### Searching sheets that contain hafnium for a target ionisation energy

Among 13 sheets that contain hafnium, one with an ionisation energy of 6.330 eV, within 0.030 eV, was searched for by calculating candidates one by one with PBE+D3(BJ) in GPAW. Earlier calculations provide the mean nearest-neighbour distance for every candidate, as given below.

| candidate | form | mean nearest-neighbour distance (Å) |
|---|---|---|
| Hf3TiS8 | single layer | 2.50 |
| Hf2TiSe6 | single layer | 2.60 |
| ZrHf3Se3S5 | single layer | 2.58 |
| ZrHfSeS3 | 2 layers | 2.56 |
| HfTiN2Cl2 | 2 layers | 2.21 |
| ZrHf2Se2S4 | 2 layers | 2.57 |
| ZrHfSe3S | 2 layers | 2.61 |
| ZrHf4S10 | 2 layers | 2.54 |
| ZrHfSe2S2 | single layer | 2.59 |
| ZrHfTiS6 | single layer | 2.47 |
| HfPtS4 | single layer | 2.45 |
| ZrHf3Se4S4 | single layer | 2.59 |
| Hf2Se3S | 2 layers | 2.61 |

Among sheets that contain hafnium, a larger mean nearest-neighbour distance has mostly gone with a lower ionisation energy in earlier results. The search was guided by this relation.

With ZrHfTiS6 as the first candidate, the ionisation energy is 6.173 eV.

Being too low, the value calls for a smaller mean nearest-neighbour distance. For HfPtS4, with 2.45 Å, the result is 5.996 eV.

The result for HfPtS4 moved away from the target, contrary to the rule of thumb, so the mean nearest-neighbour distance is evidently not the only factor. The search continues. Being too low, the value calls for a smaller mean nearest-neighbour distance. For HfTiN2Cl2, with 2.21 Å, the result is 6.337 eV.

No other candidates were needed, because this crystal meets the target of 6.330 eV within the tolerance.